**Selecting from films with (001) faces by ionisation energy**

Using VASP with PBE, we screen 10 films with (001) faces one by one for an ionisation energy of 5.37 eV within 0.10 eV. The underlying crystal structures were obtained by relaxation with PBEsol.

Previously calculated band gaps of the candidates are given below.

| candidate | crystal structure | film | band gap (eV) |
|---|---|---|---|
| Sc2AlN3(001) | Immm | 9.2 Å | 0.88 |
| SnTe(001) | rock salt | 6.3 Å | 0.52 |
| ZrTiO4(001) | I4_1/a | 5.2 Å | 3.23 |
| Mg5Zn2O7(001) | C2/m | 13.2 Å | 2.00 |
| ZrS2(001) | P2_1/c | 15.6 Å | 0.95 |
| PbF2(001) | P2_12_12_1 | 16.1 Å | 4.15 |
| MgTi2O5(001) | Cmcm | 10.0 Å | 2.26 |
| Si(001) | diamond | 21.7 Å, H-capped | 0.79 |
| Ge(001) | Cmcm | 19.8 Å, H-capped | 0.24 |
| Hf3Ta2O10(001) | – | 8 Å, Ta at the surface | 0.16 |

Earlier results for films with (001) faces show that a larger band gap mostly goes with a higher ionisation energy, which guides the choice. The first candidate, Si(001), gives 4.80 eV. To raise the result, the next candidate has a larger band gap: ZrS2(001) at 0.95 eV, yielding 5.41 eV. The search stops here: this is the crystal sought.